We search 11 crystals of space group Cm that contain arsenic for a density of 5.62 g/cm³ within 0.07 g/cm³, running PET-OMAD-S in UPET for one candidate after another. Known values of the mean atomic mass for the candidates:

```
candidate	mean atomic mass (u)
B4Sb2AsP	49
Ga5In2Sb5As2	95
Ga2In3As5	86
Al3Ga3SbAs3P2	58
Al2In3As3P2	69
Al2In6AsN7	57
Al4Ga2Sb3As3	70
Al5GaAs6	55
AlIn2AsP2	66
Al2GaInSbAs3	73
Al5Ga3As4P4	48
```

Among crystals of space group Cm that contain arsenic, a higher mean atomic mass has mostly gone with a higher density in earlier results. The search uses this to pick candidates. For Al2GaInSbAs3, the first candidate, the calculated density is 4.74 g/cm³. Below the target, so the search turns to a higher mean atomic mass. Ga2In3As5, at 86 u, yields 5.50 g/cm³. Too low. The next candidate, Ga5In2Sb5As2, has a higher mean atomic mass of 95 u and gives 5.60 g/cm³. With this result, the sought crystal is found and the search is complete.